The task is to find, among 11 crystals of two elements, a crystal whose effective hole mass is 0.287 mₑ. A deviation of 0.050 mₑ is allowed. The calculations use SCAN in VASP 6.6.1, one crystal after another.

Start with what is known. Earlier calculations give the following minimum direct gaps for the candidates.

\begin{tabular}{lrr}
\hline
candidate & structure & minimum direct gap (eV) \\
\hline
SiO2 & I4\_1/amd & 7.9 \\
ZnS & wurtzite & 2.8 \\
Cu2O & Pn-3m & 0.8 \\
SiO2 & rutile & 6.5 \\
SiC & zinc blende & 5.1 \\
BAs & zinc blende & 3.6 \\
PbSe & rock salt & 0.6 \\
ZnSe & zinc blende & 1.8 \\
PbS & P6\_3/mmc & 1.6 \\
Si13Sn & R3 & 1.7 \\
MgCl2 & rutile & 5.6 \\
\hline
\end{tabular}

What do earlier results tell us? For crystals of two elements, the effective hole mass is mostly larger when the minimum direct gap is larger. We pick candidates with this in mind.

Start with MgCl2. Its effective hole mass is 1.458 mₑ.

The value is above the target. The next candidate should have a smaller minimum direct gap. We take PbS, whose minimum direct gap is 1.6 eV. The result is 0.280 mₑ.

So this is the crystal we wanted. The search took two runs.